# Screening crystals of space group R-3m that contain sulfur for a chosen band gap

In this example we search 13 crystals of space group R-3m that contain sulfur for a band gap of 0.953 eV, allowing 0.100 eV, and we calculate the band gap of one candidate at a time with HSE06 in VASP 6.6.1. The crystal structures used here had been relaxed beforehand with PBE.

The mean atomic mass of each candidate is known beforehand and is listed below.

| candidate | mean atomic mass (u) |
|---|---|
| Cs2Ga2SO3 | 61 |
| NaInS2 | 50 |
| PtSn3S8 | 67 |
| Fe3Bi3S8 | 75 |
| Hg2TeS | 140 |
| PbSnS2 | 98 |
| Zr3PtS8 | 60 |
| ZnPbS2 | 84 |
| CdPbS2 | 96 |
| LiScS2 | 29 |
| NaYS2 | 44 |
| Pb7Se5S2 | 136 |
| InCo3SnS2 | 68 |

Our choice is guided by earlier results for crystals of space group R-3m that contain sulfur, in which a higher mean atomic mass mostly went along with a smaller band gap. Beginning with LiScS2, we find a band gap of 2.551 eV. As the last result is too high, we pick Fe3Bi3S8, whose mean atomic mass of 75 u is higher, and find 0.000 eV. If we draw a straight line through the last two results, the target falls at a mean atomic mass of roughly 58 u. The closest remaining candidate is Zr3PtS8, at 60 u, which yields 1.252 eV. Since the result is too high, InCo3SnS2 comes next. Its mean atomic mass of 68 u is higher. The calculation gives 0.926 eV. This crystal thus meets the target of 0.953 eV within the tolerance, and the search is complete after four runs.